Calculations with PBEsol in VASP 6.6.1 are performed on one candidate at a time to find which of 13 crystals of space group R-3m has a Debye temperature of 598.1 K, within 20.0 K. The following table lists the candidates together with their volume per atom, taken from earlier calculations.

| candidate | volume per atom (Å³) |
|---|---|
| MgPd | 16.1 |
| Li6BiSb | 17.7 |
| ScGaIn2N4 | 11.5 |
| KLaO2 | 18.2 |
| BaMgS2 | 24.1 |
| Bi4S3 | 27.4 |
| Cs2HgS2O6 | 17.8 |
| MgAg | 18.1 |
| LiCu3O2 | 12.4 |
| KYF4 | 15.7 |
| NaMoO2 | 10.2 |
| Nb2AlN | 13.9 |
| Ni3Pb2Se2 | 18.2 |

In earlier results for crystals of space group R-3m, crystals with a larger volume per atom were mostly found to have a lower Debye temperature, and this was taken into account in choosing the next candidate. For Li6BiSb, the first crystal calculated, the Debye temperature comes out as 305.3 K. To raise the result, a crystal with a smaller volume per atom is selected: ScGaIn2N4 (11.5 Å³). Its calculation yields 561.0 K. From a straight line through the last two points, the target is expected near a volume per atom of 10.6 Å³. Among those remaining, NaMoO2 (10.2 Å³) is nearest, and its calculation gives 597.9 K. This crystal meets the target within the tolerance and is thus the one being looked for.